Screen of crystals that contain tungsten by density of states near the Fermi level

For 13 crystals that contain tungsten, the question is which one has a density of states near the Fermi level of 1.12 states/eV per atom, give or take 0.03 states/eV per atom. The density of states near the Fermi level of each candidate is calculated in turn with PBEsol in SIESTA. Before these calculations, the crystal structures had been relaxed with PBE.

Below, each candidate is shown with its mean atomic mass, which is available in advance.

\begin{tabular}{lrr}
\hline
candidate & structure & mean atomic mass (u) \\
\hline
NaW2S4 & P2/m & 74.13 \\
WP & Pnma & 107.41 \\
WMoN2 & Pnnm & 76.95 \\
Hf4WC5 & R-3m & 95.79 \\
Ta2WMo2 & C2/m & 147.53 \\
Nb4WC5 & R-3m & 61.55 \\
Zr4WC5 & R-3m & 60.88 \\
Hf4W2BN & P-3m1 & 138.31 \\
TaW & R-3m & 182.39 \\
WMoN2 & P3m1 & 76.95 \\
Ti4WC5 & R-3m & 43.54 \\
Ta2WSi6 & C222 & 79.36 \\
TiAlWMo & F-43m & 88.66 \\
\hline
\end{tabular}

For crystals that contain tungsten, earlier results suggest that the density of states near the Fermi level is mostly higher where the mean atomic mass is higher. Candidates are chosen with this in mind. Starting with Hf4W2BN, the calculation gives 1.01 states/eV per atom. The result falls short of the target. Moving to a higher mean atomic mass, the next candidate is Ta2WMo2 (147.53 u), which gives 0.52 states/eV per atom. Contrary to the rule of thumb, Ta2WMo2 took the value further from the target. Clearly mean atomic mass does not decide everything, and the search continues. Since the value is below the target, a candidate with a higher mean atomic mass is chosen: TaW, at 182.39 u. Its result is 1.13 states/eV per atom. This crystal is the one that was looked for, found after three runs.